Target: a volume per atom of 13.040 Å³ for CoNi4Si10 (Immm), within 0.010 Å³. Setting varied: biaxial strain in the (010) plane. Method: PET-OMat-S in UPET. The data set covers -1, 0, +1 and +2 % and no other settings.

Run 1 is at +1 %. The result is 13.223 Å³. The value so far is too high. Since stretching a crystal usually gives it more volume, the next run uses -1 %. It gives 13.045 Å³. This is within the tolerance. The search ends here.